## Y3NbO7 (Cmcm): finding the biaxial strain in the (001) plane that gives the wanted minimum direct gap

For Y3NbO7 (Cmcm), which biaxial strain in the (001) plane gives a minimum direct gap of 3.085 eV? A result within 0.007 eV counts. We find out with PBEsol in the unnamed code. The calculations can be done at 0, +0.8, +1.6 and +2.4 %. No other settings are available.

The first try is at +2.4 %, and it gives 3.101 eV.

Since the first setting was at the end of the list and gave a value that is too high, the remaining settings all lie on one side. We take +1.6 %. The result is 3.066 eV.

So no setting hits the target. The target, 3.085 eV, falls between the results for +1.6 % and +2.4 %, two neighbouring settings, but both miss by more than the tolerance. The best we have is +2.4 %, which gives 3.101 eV. A straight line between the two results would reach the target near +2.03 %.